We look for the strain along [100] under uniaxial stress that brings the density of ZrO2 (P2_1/c) to 5.573 g/cm³, with a tolerance of 0.005 g/cm³. Each run uses SevenNet-l3i5 in SevenNet. Only the settings -1.2, 0, +1.2 and +2.4 % are available for runs.

At -1.2 %, the first calculation yields 5.608 g/cm³.

So far the result is too high. We know that stretching a crystal usually lowers its density. This tells us which side to search, and the next run uses 0 %, which gives 5.574 g/cm³. The value is within the tolerance, and the search ends after two runs.